At which biaxial strain in the (001) plane does the density of MnSi (P2_13) come to 5.99 g/cm³? The tolerance is 0.01 g/cm³. Runs are done with PBE in GPAW 26.7.0. Calculations can be done for -1, -0.5, 0, +0.5 and +1 % and for no other settings.

Run 1, at +1 %: 5.85 g/cm³.

Current value: too low. Since stretching a crystal usually lowers its density, the search moves toward +0.5 %. The run at +0.5 % gives 5.90 g/cm³.

Drawing a straight line through the two latest runs points to about -0.40 %. So the next run is at -0.5 %, which gives 5.98 g/cm³.

This lies within the tolerance. The search ends.